We determine the strain along [1-100] under uniaxial stress at which the density of HfMoN2 (P-3m1) reaches 11.63 g/cm³ within 0.01 g/cm³, using PET-OMAD-S calculations in UPET. Calculations are available only at the following settings: 0, +0.75, +1.5 and +2.25 %.

Starting at 0 %, the calculation returns 11.71 g/cm³. It is known that stretching a crystal usually lowers its density. As the value so far is too high, the search moves to +0.75 %, which gives 11.67 g/cm³. From a straight line through the last two runs, the target lies at about +1.50 %. The run at +1.5 %, the closest available setting, gives 11.63 g/cm³. With this result inside the tolerance, the search concludes after three runs.